Among 9 crystals of space group Imm2 that contain arsenic, we look for one with a minimum direct gap of 1.3 eV within 0.1 eV, calculating the minimum direct gap with r2SCAN+D3(BJ)-ATM in the unnamed code for one candidate at a time. For each candidate, the mean nearest-neighbour distance is already known from earlier calculations:

| candidate | mean nearest-neighbour distance (Å) |
|---|---|
| Al5SbAs4 | 2.469 |
| Al3AsP2 | 2.377 |
| Al2Ga2InAs5 | 2.469 |
| Ga2InAs3 | 2.471 |
| AlGa2As3 | 2.444 |
| Ga5SbAs4 | 2.461 |
| Ga3AsP2 | 2.365 |
| In3AsP2 | 2.561 |
| Ga3As2P | 2.385 |

Among crystals of space group Imm2 that contain arsenic, a larger mean nearest-neighbour distance mostly goes with a smaller minimum direct gap, according to earlier results. The search uses this to pick the next candidate. The search starts at Ga2InAs3, whose minimum direct gap is 0.6 eV. To bring the result up, we take a crystal with a smaller mean nearest-neighbour distance, namely Ga3As2P at 2.385 Å. Its result is 1.5 eV. Since the result is too high, the next candidate has a larger mean nearest-neighbour distance. We choose AlGa2As3 (2.444 Å) and obtain 1.6 eV. The rule of thumb fails for AlGa2As3, whose result moves away from the target. Other factors besides the mean nearest-neighbour distance play a part. To bring the result down, we take a crystal with a larger mean nearest-neighbour distance, namely Al2Ga2InAs5 at 2.469 Å. Its result is 1.3 eV. This crystal meets the target of 1.3 eV, and the search stops.